Search among crystals that contain selenium for a set band gap

Task: find which of 10 crystals that contain selenium has a band gap of 1.436 eV, within 0.040 eV. The band gap is calculated for one candidate at a time, with HSE06@PBE in GPAW. Structures were not relaxed in these runs. They had been relaxed earlier with r2SCAN. For every candidate, the mean atomic mass is known in advance. It is given below.

```
candidate	mean atomic mass (u)
Cd3SeS2 (Imm2)	80.1
Zn2SeS (Pm)	60.4
Zn2Cd3Se2S3 (Cm)	72.2
Zn2Cd2TeSe2S (P2)	84.1
Zn3CdTeSe3 (R3m)	84.1
CaY4CdSe8 (F-43m)	81.4
Cd4TeSeS2 (Amm2)	90.0
Cd5Te4Se (Imm2)	115.1
ZnSnPbSe4 (I-4)	101.0
Be4Se3S5 (P1)	36.1
```

Earlier results for crystals that contain selenium show that a higher mean atomic mass mostly goes with a smaller band gap. This guides the choice.

Zn2Cd3Se2S3 is calculated first and gives 1.895 eV. The result is above target. We move to a higher mean atomic mass and pick Cd4TeSeS2 (90.0 u). Result: 1.060 eV. Linear estimate from the last two results: mean atomic mass near 82.0 u. Closest remaining candidate: CaY4CdSe8, at 81.4 u. Result: 2.160 eV. Too high. We choose Zn2Cd2TeSe2S, with a higher mean atomic mass of 84.1 u. It gives 1.419 eV. The target was 1.436 eV. This crystal meets it, so the search stops.